Search among crystals of space group P4mm that contain platinum by Fermi velocity

Calculations with PBE in Quantum ESPRESSO, done for one candidate at a time, are used to find which of 12 crystals of space group P4mm that contain platinum has a Fermi velocity of 2.54 ×10⁵ m/s, within 0.05 ×10⁵ m/s.

Earlier calculations give the following values of volume per atom for the candidates.

| candidate | volume per atom (Å³) |
|---|---|
| TaFeNiPt | 14.15 |
| MnCoPtRu | 13.42 |
| CrFeNiPt | 12.62 |
| Co2NiPt | 12.28 |
| FeNiPtMo | 13.56 |
| Ti2ZnPt | 15.79 |
| Fe2PdPt | 13.98 |
| AlCoNiPt | 12.64 |
| TiAlPtW | 15.53 |
| TiAlPtRu | 14.71 |
| Ni2PdPt | 13.30 |
| TiPtRuW | 15.59 |

In earlier results for crystals of space group P4mm that contain platinum, those with a larger volume per atom were mostly the ones with a higher Fermi velocity. This is used to pick the next candidate.

For MnCoPtRu, the first candidate, the result is 2.63 ×10⁵ m/s. Too high. Moving to a smaller volume per atom, the next choice is Ni2PdPt (13.30 Å³), which yields 2.62 ×10⁵ m/s. Since the result is too high, the next candidate has a smaller volume per atom. AlCoNiPt, with 12.64 Å³, gives 2.26 ×10⁵ m/s. After three runs, the search ends without a match. The results and the guiding rule place the volume per atom of the wanted crystal between 12.64 Å³ and 13.30 Å³, but no candidate not yet tried lies in that interval. Closest result: Ni2PdPt, with 2.62 ×10⁵ m/s.